Search over uniaxial strain along z for the target shortest interatomic distance of Sn (diamond)

Runs with LDA in the unnamed code determine at which uniaxial strain along z the shortest interatomic distance of Sn (diamond) equals 2.799 Å, within 0.002 Å. The search is limited to the settings -3, -2.5, -2, -1.5, -1, -0.5, 0, +0.5, +1, +1.5, +2.5 and +3 %.

At 0 %, the first calculation yields 2.804 Å.

The current result is too high, and stretching a crystal usually moves its atoms apart. The next run therefore uses -1 % and yields 2.794 Å.

From a linear estimate on the last two points, the target lies at about -0.50 %. The run at the nearest setting, -0.5 %, gives 2.799 Å.

The target of 2.799 Å is met within the tolerance, so no further run is needed.